**Tuning the mean nearest-neighbour distance of Cd5SeS4 (R3m) by biaxial strain in the (0001) plane**

We run VASP 6.6.1 with r2SCAN at several values of the biaxial strain in the (0001) plane until the mean nearest-neighbour distance of Cd5SeS4 (R3m) lies within 0.0006 Å of 2.5620 Å. The setup permits runs at -1, -0.5, 0, +0.5 and +1 %. No intermediate or further settings enter the calculation.

We start at -0.5 % and obtain 2.5530 Å. The current value is too low. Since stretching a crystal usually moves its atoms apart, the search moves to +0.5 %, which gives 2.5592 Å.

From a linear estimate through the last two points, the target lies at about +0.95 %. At the nearest setting, +1 %, we find 2.5621 Å. This lies within the tolerance, and the search ends after three runs.